**Finding the biaxial strain in the (0001) plane that gives AlBiO3 (R3c) a chosen minimum direct gap**

The goal is to find the biaxial strain in the (0001) plane that gives AlBiO3 (R3c) a minimum direct gap of 2.788 eV, within 0.006 eV. Calculations with PBE in CP2K are used for this. The calculations can only be done at -2, -1, 0, +1 and +2 %.

The first run, at 0 %, gives 2.820 eV.

The first result is too high. It is not yet clear which way to go. To find out, a run at +2 % follows. It gives 2.860 eV.

I drew a straight line through the last two results. It meets the target at about -1.6 %. The nearest setting is -2 %, which gives 2.745 eV.

The target is bracketed by the runs at -2 % and 0 %. A run in between, at -1 %, gives 2.786 eV.

This result is within the tolerance of the target. The search ends here.